Setting the strain normal to the plane of Ga4Sb2AsP (Cm) by adjusting the biaxial strain in the (001) plane

We want the biaxial strain in the (001) plane at which Ga4Sb2AsP (Cm) has a strain normal to the plane of −0.6 %, give or take 0.1 %, and find it with PBEsol in VASP 6.6.1. Any answer must be taken from the settings that can actually be run, which are -1.6, -0.8, +0.8 and +1.6 %.

We start at −0.8 %, which gives 0.6 %.

As a crystal that is stretched in a plane usually gets thinner across it, and the result so far is too high, +1.6 % is tried next. It yields −1.2 %.

A straight line through the last two runs reaches the target at about +0.80 %. The nearest available setting is +0.8 %, which gives −0.6 %.

That is within the tolerance, and the search is complete.

Summary of runs, earliest first:

| strain (%) | normal strain (%) |
|---|---|
| −0.8 | 0.6 |
| 1.6 | −1.2 |
| 0.8 | −0.6 |